We want the uniaxial stress of Ni (fcc) to equal 4.8 GPa, within 0.5 GPa. The setting we vary is the strain along [111] under uniaxial stress. Each run is an r2SCAN calculation in VASP. Only the following settings can be chosen for a run: -1.5, -0.75, +0.75 and +1.5 %.

Our starting point is -0.75 %. There the calculation gives -2.7 GPa.
The current value is too low. Here the physics helps, since more stretching needs more tensile stress. The next setting is therefore +0.75 %. It gives 2.6 GPa.
The last two runs define a straight line. That line hits the target near +1.37 %. We run at +1.5 %, the nearest setting, and obtain 5.1 GPa.
This is within the tolerance. So the search stops here.